Searching potassium-doped crystals that contain oxygen for a target change in volume per atom

Search among 13 potassium-doped crystals that contain oxygen for a change in volume per atom of 5.74 % within 0.30 %, calculating one candidate at a time with r2SCAN in the unnamed plane-wave code.

The distance to the site's neighbours of each candidate is known from earlier calculations.

| candidate | crystal structure | defect | mean distance to neighbours (Å) |
|---|---|---|---|
| Ba2AlOsO6 | Fm-3m | K-doped, cell of 30 atoms | 2.7875 |
| Na2H6SeSO10 | P1 | K-doped, cell of 40 atoms | 2.6631 |
| Li2O | antifluorite | K-doped, cell of 48 atoms | 2.3376 |
| LiO | P6_3/mmc | K-doped, cell of 32 atoms | 2.2971 |
| LiNbO3 | R-3 | K-doped, cell of 40 atoms | 2.4785 |
| BaTe2O6 | Cmcm | K-doped, cell of 36 atoms | 3.0556 |
| SrSc2O4 | Cmcm | K-doped, cell of 42 atoms | 2.6133 |
| SrSiO3 | cubic perovskite | K-doped, cell of 40 atoms | 2.6111 |
| BaMoO3 | cubic perovskite | K-doped, cell of 40 atoms | 2.8488 |
| Sr2NiTeO6 | I4/m | K-doped, cell of 50 atoms | 2.7821 |
| SrMoO4 | I4_1/a | K-doped, cell of 48 atoms | 2.7019 |
| RbCOF3 | P2_1/c | K-doped, cell of 48 atoms | 3.1135 |
| BaBiO3 | C2/m | K-doped, cell of 30 atoms | 2.9444 |

The choice is guided by earlier results for potassium-doped crystals that contain oxygen: where the distance to the site's neighbours is larger, the change in volume per atom is mostly smaller.

Beginning with K-doped BaTe2O6, the result is 0.96 %. That is too low, so the next candidate has a smaller distance to the site's neighbours: K-doped Sr2NiTeO6, with 2.7821 Å. It gives -0.52 %. Against the rule of thumb, K-doped Sr2NiTeO6 lies further from the target. Distance to the site's neighbours is not the whole story. Continuing. To bring the value up, we need a smaller distance to the site's neighbours. K-doped Li2O has 2.3376 Å and gives 6.45 %. To bring the result down, K-doped LiNbO3 was tried, having a larger distance to the site's neighbours of 2.4785 Å. It gives 5.57 %. This crystal meets the target of 5.74 % within tolerance. Search ends.